Which of 11 films that contain tin has a minimum direct gap of 0.433 eV within 0.070 eV? Candidates calculated in turn with PBE using VASP.

From earlier calculations, mean nearest-neighbour distance is already available for each candidate:

```
candidate         crystal structure    film  mean nearest-neighbour distance (Å)
SnTe(001)                 rock salt  16.0 Å                                3.070
Si5SnC2(010)                     Cm   3.6 Å                                1.951
CdSnO3(001)                    C2/m  14.4 Å                                2.083
TiSnSe4(110)                   Imma   8.0 Å                                2.542
Sn2TeSe(11-20)                 R-3m   4.4 Å                                2.832
Ge4SnTe4S(11-20)                R3m   8.4 Å                                2.723
SnSe(001)                 rock salt   9.1 Å                                2.925
Sr2TiSnO6(100)               P4/mbm   5.7 Å                                2.031
CsRbSnBr6(110)                F-43m   7.9 Å                                2.874
Ge2Sn2Te3Se(010)                 Cm   8.6 Å                                2.776
SnCO4(100)                      I-4   9.7 Å                                1.505
```

Previous results for films that contain tin: larger mean nearest-neighbour distance, mostly smaller minimum direct gap. Used to order the candidates.

1. Run 1, CdSnO3(001): minimum direct gap 0.935 eV.
2. Too high, so the search moves to a larger mean nearest-neighbour distance. Ge4SnTe4S(11-20), with 2.723 Å, gives 0.921 eV.
3. Above target, so larger mean nearest-neighbour distance next: SnTe(001), mean nearest-neighbour distance 3.070 Å, gives 0.377 eV.

Accepted as the crystal looked for. Total: three runs.